Screening crystals of four elements for a target band gap

We look among 12 crystals of four elements for one with a band gap of 3.1 eV, within 0.1 eV. The band gap is calculated for one candidate at a time, with r2SCAN in VASP 6.6.1. The crystal structures were relaxed with PBEsol beforehand.

The mean atomic mass is known for every candidate. It is listed below.

| candidate | structure | mean atomic mass (u) |
|---|---|---|
| ZrPtPb3O7 | I4mm | 85.0 |
| ZrTi3S4O4 | Cm | 35.6 |
| KNa2AuO | P4/mmm | 59.6 |
| BaHf2PbO6 | Pmm2 | 79.8 |
| Li12MoTeN8 | P-4m2 | 19.0 |
| Mg2TiSnO6 | R3 | 31.1 |
| Ga4InSb3N2 | R3m | 78.7 |
| Y8Bi3SbS6 | P-6m2 | 91.8 |
| Al2GaInSb4 | Cm | 90.7 |
| Mg2Zn4Te3Se3 | P3m1 | 77.5 |
| TiTa2NbC4 | R3m | 68.8 |
| Sc2AlBiO6 | R3 | 42.2 |

In earlier results for crystals of four elements, a smaller band gap mostly comes with a higher mean atomic mass. Candidates are chosen with this in mind.

First, KNa2AuO: the band gap is 0.8 eV. Since the value is too low, we try Li12MoTeN8. Its mean atomic mass of 19.0 u is lower. The result is 3.1 eV. This crystal matches the target of 3.1 eV. No further candidates are needed.